This search looked for the biaxial strain in the (001) plane at which SrSnO3 (Imma) had a density of 6.43 g/cm³, within 0.02 g/cm³. All runs used rigid-ion Morse in LAMMPS. Runs could be carried out only at -4.5, -3, -1.5 and 0 %.

Starting at 0 %, the calculation returned 6.31 g/cm³. The result was too low, and it is known that stretching a crystal usually lowers its density. The search therefore moved to -1.5 %, which gave 6.44 g/cm³. This met the requirement, and no further runs were made. Interpolating between the runs, exactly 6.43 g/cm³ would have been reached at about -1.38 %.